We look for the shear strain between [11-20] and [0001] at which Ge (P6_3/mmc) has a mean nearest-neighbour distance of 2.4827 Å, within 0.0005 Å. The runs use PBE in GPAW. The search is limited to 0, +1.2, +2.4 and +3.6 %. Runs at other settings are not possible.

Starting at 0 % yields 2.4929 Å. After a first run at the end of the range that came out too high, only one direction is left. +1.2 % gives 2.4896 Å. From the last two runs, a straight line hits the target at roughly +3.7 %. At +3.6 %, the closest setting, the result is 2.4829 Å. That matches 2.4827 Å within the tolerance, and the search is done.